The task is to find, among 12 films with (100) faces, one whose ionisation energy equals 7.4 eV within 0.1 eV. Calculations with PBEsol in VASP are done one candidate at a time.

For each candidate, the band gap has already been calculated. We collect these values here.

| candidate | crystal structure | film | band gap (eV) |
|---|---|---|---|
| Ga3SbAs2(100) | C2 | 12.4 Å | 0.6 |
| TiO2(100) | I4_1/amd | 5.7 Å | 2.2 |
| ZrTiO4(100) | Pmn2_1 | 7.8 Å | 3.8 |
| LiBeAs(100) | P4/nmm | 7.5 Å | 1.2 |
| GePbSeS(100) | Pmn2_1 | 4.1 Å | 1.1 |
| Zn3SeS2(100) | Imm2 | 9.6 Å | 2.2 |
| MgF2(100) | rutile | 13.9 Å | 6.4 |
| Al2Ga2InP5(100) | I-4m2 | 3.9 Å | 1.7 |
| GaAlP2(100) | Pmn2_1 | 5.8 Å | 1.1 |
| AlGa2As3(100) | Imm2 | 4.0 Å | 1.6 |
| In2CuAgTe2Se2(100) | C2 | 15.2 Å | 0.7 |
| TiWO5(100) | Pmn2_1 | 5.7 Å | 1.6 |

For films with (100) faces, earlier results indicate that the band gap and the ionisation energy tend to rise together. This informs which candidate to try.

1. First, Zn3SeS2(100) is calculated. Its ionisation energy is 5.9 eV.
2. The result lies below the target. We therefore turn to a crystal with a larger band gap: ZrTiO4(100), at 3.8 eV. Its value is 7.4 eV.

The search is complete after two runs. This is the crystal sought.